Setting biaxial strain in the (0001) plane for a target density in ZnSiN2 (R-3m)

The question is at which biaxial strain in the (0001) plane the density of ZnSiN2 (R-3m) reaches 5.828 g/cm³, within 0.020 g/cm³. Calculations with PBEsol in Quantum ESPRESSO answer it. Runs are available only at the following settings: -1.6, -0.8, 0, +0.8 and +1.6 %.

At −1.6 % the result is 6.067 g/cm³. The value so far is too high. It is known that stretching a crystal usually lowers its density. The next setting is chosen on the side this points to. That setting is 0 %. It gives 5.912 g/cm³. A linear estimate from the last two runs puts the target near +0.87 %. The run is made at +0.8 %, the closest setting. The result is 5.837 g/cm³. The result matches the target of 5.828 g/cm³ within the tolerance. The search stops after three runs.